Target for TaNbP2 (Pmm2): a surface energy of 2.570 J/m², within 0.005 J/m². I vary the thickness of a film with (110) faces and calculate each setting with PBEsol in VASP. My calculations are restricted to 3.5, 5.9, 8.2 and 10.5 Å, so the answer has to come from those runs.

The first setting I try is 10.5 Å. Result: 2.589 J/m². Result of the first run too high, and that run used the extreme setting at its end of the range. So I can only move one way. 8.2 Å gives 2.568 J/m². That is inside the tolerance, and I need no further runs.